# A survey of crystals of four elements in search of a wanted bulk modulus

The question here is which of 13 crystals of four elements has a bulk modulus of 167.10 GPa, within 7.00 GPa. The bulk modulus is calculated with PET-MAD-S 1.6 in UPET, one candidate at a time. For each candidate the volume per atom is already known from earlier calculations. These values are collected below.

<table>
<tr><th>candidate</th><th>structure</th><th>volume per atom (Å³)</th></tr>
<tr><td>Ga3In3B2N8</td><td>Cm</td><td>11.81</td></tr>
<tr><td>Cd3HgTe2S2</td><td>P3m1</td><td>30.15</td></tr>
<tr><td>Ga5SbAs2P2</td><td>Cm</td><td>22.80</td></tr>
<tr><td>CaZrIn10Rh2</td><td>Pmmm</td><td>22.33</td></tr>
<tr><td>YGaIn2O6</td><td>R3</td><td>12.23</td></tr>
<tr><td>AlGaSbN</td><td>Pmm2</td><td>18.25</td></tr>
<tr><td>In5BiSb3P</td><td>R3m</td><td>33.63</td></tr>
<tr><td>TiVSi3Ge</td><td>C2</td><td>13.60</td></tr>
<tr><td>Cd6Te3SeS2</td><td>Cm</td><td>30.60</td></tr>
<tr><td>ScAl2InN4</td><td>P2/m</td><td>10.04</td></tr>
<tr><td>Mg6TeSeS4</td><td>P3</td><td>24.88</td></tr>
<tr><td>ZrHfTi3N5</td><td>Imm2</td><td>10.57</td></tr>
<tr><td>MgZn4Cd3Se8</td><td>P3m1</td><td>25.39</td></tr>
</table>

The choice is guided by a trend seen in earlier results for crystals of four elements: a larger volume per atom mostly comes with a lower bulk modulus.

The search opens with In5BiSb3P, whose bulk modulus is 44.17 GPa. Being below the target, this points to a smaller volume per atom, so we try AlGaSbN at 18.25 Å³. It yields 82.75 GPa. The result is too low. Following the rule of thumb, we pick ScAl2InN4, which has a smaller volume per atom of 10.04 Å³, and obtain 226.53 GPa. Following a straight line through the previous two results leads to a volume per atom of about 13.43 Å³, so the next candidate is TiVSi3Ge, at 13.60 Å³. It gives 144.35 GPa. A straight line through the last two results puts the target at a volume per atom of about 12.61 Å³. Of the remaining candidates, YGaIn2O6 comes nearest with 12.23 Å³, and it gives 167.03 GPa. This crystal is the one we were looking for, found after five runs.